We searched for the biaxial strain in the (001) plane at which the volume per atom of NbBi (I4_1md) equals 22.48 Å³ to within 0.03 Å³. All runs used LDA as implemented in SIESTA 5.4.2. The accessible settings are restricted to -1.6, -0.8, 0, +0.8 and +1.6 %.

At 0 %, the first calculation gave 22.32 Å³. So far the result is too low. It is known that stretching a crystal usually gives it more volume. The search therefore moves to +1.6 %. There the value is 22.65 Å³.

The last two runs define a straight line that meets the target at roughly +0.78 %. The nearest setting we could use was +0.8 %, and it gave 22.48 Å³. The run at +0.8 % gave 22.48 Å³, which meets the target of 22.48 Å³. The search took three runs.